The search determines the strain along a shortest lattice vector under uniaxial stress at which the band gap of AlN (single layer) reaches 3.289 eV to within 0.006 eV, using PBEsol calculations in PySCF 2.15.1. Results are available solely for -1.6, -0.8, 0, +0.8 and +1.6 %.

Run one, at 0 %, gives 3.303 eV. To learn which way lowers the value, which is too high, a second run at +0.8 % follows, with 3.274 eV. The search finds no suitable setting. Results for 0 % and +0.8 %, which are neighbours, bracket 3.289 eV without either falling within the tolerance. Interpolating linearly between them gives about +0.39 %, while the closest actual setting is 0 %, at 3.303 eV.